A search among crystals of space group P6_422 for a given maximum zone-centre phonon frequency without LO shift

To identify which of 10 crystals of space group P6_422 has a maximum zone-centre phonon frequency without LO shift of 122.92 cm⁻¹, within 6.00 cm⁻¹, candidates are calculated singly with MACE-MPA-0 in MACE. The table lists the volume per atom of the candidates, as obtained in earlier calculations.

```
candidate  volume per atom (Å³)
ZnTe                      26.57
MgTe                      30.16
MoSn2                     19.65
HgTe                      32.23
MoPb2                     22.56
CrSn2                     21.96
CdTe                      32.17
BSbO4                     14.87
WSn2                      19.31
VGa2                      15.04
```

The choice of candidates follows a trend seen in earlier results for crystals of space group P6_422, where a larger volume per atom mostly goes with a lower maximum zone-centre phonon frequency without LO shift.

First, MoPb2 is calculated. Its maximum zone-centre phonon frequency without LO shift is 129.64 cm⁻¹. Since the value exceeds the target, a crystal with a larger volume per atom is chosen next. This is ZnTe, at 26.57 Å³, which gives 178.11 cm⁻¹. The result of ZnTe did not follow the working rule and moved away from the target. Other factors besides the volume per atom are involved, and further candidates are calculated. With the result too high, the search turns to a larger volume per atom. CdTe, with 32.17 Å³, gives 144.70 cm⁻¹. Too high. Moving to a larger volume per atom, the next candidate is HgTe (32.23 Å³), with a result of 124.00 cm⁻¹. The search ends here, since this crystal meets the target within the tolerance.